# Shear strain between [010] and [001] required for a target band gap in WMoO6 (Amm2)

The task is to find the shear strain between [010] and [001] at which the band gap of WMoO6 (Amm2) reaches 1.54 eV, within 0.01 eV. This is determined by calculations with PBE in Quantum ESPRESSO 7.5. Calculations are available only at the following settings: 0, +1.12, +2.25 and +3.38 %.

At 0 %, the calculated value is 1.60 eV. Run 1 was made at an extreme setting. Its result exceeds the target, which leaves the settings on one side as the only candidates. +1.12 % follows and yields 1.55 eV. The deviation from the target is within the tolerance, which ends the search.